We want the biaxial strain in the (100) plane at which RbSn2PCl6 (P4/mmm) has a strain normal to the plane of 0.4 %, within 0.1 %. To find it, runs are made with PBEsol in VASP 6.6.1. Runs are possible at -2.4, -1.2, +1.2 and +2.4 % and at no other settings.

The search starts at +2.4 %. The result there is -0.7 %. So far the result is too low. Given that a crystal that is stretched in a plane usually gets thinner across it, the setting on the side indicated is -1.2 %, and it yields 0.4 %. That is close enough to the target to count, and the search ends here.